Target: a band gap of 0.185 eV (tolerance 0.005 eV) for AlGa2In3N6 (P3m1), adjusted through the strain along [0001] under uniaxial stress. Method: revPBE+D3(BJ), CP2K. All crystal structures were relaxed beforehand with PBEsol. Calculations are available only at -0.5, 0, +0.5 and +1 %.

At -0.5 %, the first calculation yields 0.247 eV. A value that is too high at the very end of the range leaves only the settings on one side to be tried, and the search accordingly moved to 0 %, where the result was 0.217 eV. A straight line through the last two runs reaches the target at about +0.53 %. The nearest available setting is +0.5 %, which gives 0.186 eV. This is within the tolerance, and the search ends after three runs.